**Solution: tuning the linear thermal expansion coefficient at 300 K of Ta (bcc) through the pressure**

I want the pressure at which Ta (bcc) has a linear thermal expansion coefficient at 300 K of 5.1 ×10⁻⁶/K, to within 0.1 ×10⁻⁶/K. To find it, I run PBEsol calculations in Quantum ESPRESSO. I can only carry out calculations at 0, 4, 8, 12 and 16 GPa and at no other setting.

At 0 GPa I obtain 6.8 ×10⁻⁶/K. Starting from the extreme setting gave a value that is too high, so I move inward to 4 GPa. The result is 6.2 ×10⁻⁶/K. A straight line through the last two runs reaches the target at about 11.3 GPa. The nearest available setting is 12 GPa, which gives 5.4 ×10⁻⁶/K. The straight line through the last two runs crosses the target at about 15.0 GPa. I therefore calculate at 16 GPa, the nearest setting, which yields 5.1 ×10⁻⁶/K. That is close enough to the target of 5.1 ×10⁻⁶/K, and I stop.